Among 13 crystals of four elements, I looked for one with a band gap of 3.184 eV within 0.200 eV, calculating the band gap with GLLB-SC in GPAW 26.7.0 for one candidate at a time. Before these calculations, I had relaxed all structures with PBE.

The mean atomic mass of each candidate is already known and is listed in the table below.

\begin{tabular}{lrr}
\hline
candidate & structure & mean atomic mass (u) \\
\hline
AlGaInP3 & Imm2 & 51 \\
Al2GaInN4 & Pm & 37 \\
Mg3SnPb2Se6 & C2/m & 90 \\
ScAl2GaO6 & R3 & 26 \\
SrTi2PbO6 & P4mm & 49 \\
Sr2InSbN4 & C2/m & 58 \\
ScAlSi2O7 & C2 & 22 \\
Al3GaAs2P2 & Pm & 45 \\
Sc4Ga3BN8 & Pm & 32 \\
BaTi2PbO6 & I4mm & 54 \\
CdSnTeSe & Pmm2 & 109 \\
Mg2Cd2TeSe3 & Cm & 80 \\
NaInGeS4 & P6\_3 & 48 \\
\hline
\end{tabular}

Among crystals of four elements, a higher mean atomic mass has in earlier calculations mostly gone together with a smaller band gap, and I relied on this to choose the next candidate.

1. The search opened with Al2GaInN4, which yielded 2.834 eV.
2. Since the result is below the target, the next candidate was Sc4Ga3BN8, with a lower mean atomic mass of 32 u. This gave 3.314 eV.

With this result inside the tolerance, I identified this crystal as the one sought.